The target is a film height of 3.097 Å for HfSn2SeS5 (single layer), with a tolerance of 0.005 Å. The biaxial strain in its plane is varied between runs, each calculated with MACE-MPA-0 in MACE 0.3.16. At settings other than -1.5, -0.75, 0, +0.75 and +1.5 %, no runs could be done.

The calculation at 0 % serves as a starting point and gives 3.122 Å. This value is too high. Since a single run does not indicate in which direction to proceed, a second run is made at +1.5 %. It gives 3.071 Å. Drawing a straight line through the two most recent results gives an estimate of about +0.74 %. At the nearest available setting, +0.75 %, the value is 3.096 Å. This lies within the tolerance, and the search ends after three runs.